Finding the pressure that gives Si5Ge (P2/m) its wanted density

Calculations with SevenNet-0 in SevenNet 0.13.0 tell us at which pressure the density of Si5Ge (P2/m) equals 2.885 g/cm³ within 0.005 g/cm³. The available runs use 0, 1, 2 and 3 GPa, and nothing lies in between.

A first run at 0 GPa returns 2.822 g/cm³.

So far the value is too low. We know that pressure raises the density. This points to 1 GPa as the next setting, and it yields 2.854 g/cm³.

A linear estimate gives about 2.0 GPa. Since 2 GPa is the nearest available setting, we run it and get 2.885 g/cm³.

The search ends here, since the result matches 2.885 g/cm³ within the tolerance.